The task is to locate the strain along [001] under uniaxial stress for which the volume per atom of HfNiGe2 (Pmn2_1) equals 16.16 Å³, with a tolerance of 0.02 Å³. All runs use SevenNet-0 in SevenNet 0.13.0. Runs can be carried out at -2.4, -1.2, 0, +1.2 and +2.4 %, and at no other settings.

For the first run, at 0 %, the value obtained is 16.29 Å³. Given that stretching a crystal usually gives it more volume, and that the present value is too high, the setting −1.2 % follows. Its result is 16.21 Å³. A linear estimate based on the last two results gives about −2.0 %. At −2.4 %, the nearest available setting, the value is 16.15 Å³. This lies within the tolerance, and the search ends.